At which biaxial strain in the (001) plane does Si2GeC (P-4m2) have a density of states near the Fermi level of 0.230 states/eV per atom? A deviation of up to 0.005 states/eV per atom is accepted. The search uses PBE calculations run in GPAW. Calculations can be performed at -2, -1, 0, +1 and +2 % and at no other setting.

The first setting is 0 %. It yields 0.207 states/eV per atom.

The value is too low. A single run cannot show the direction. So a second run is made at +1 %, giving 0.176 states/eV per atom.

The last two results define a straight line. It meets the target near -0.7 %. The next run is at -1 %, the nearest available setting, and gives 0.227 states/eV per atom.

This value is within the tolerance around the target of 0.230 states/eV per atom. The search is complete after three runs.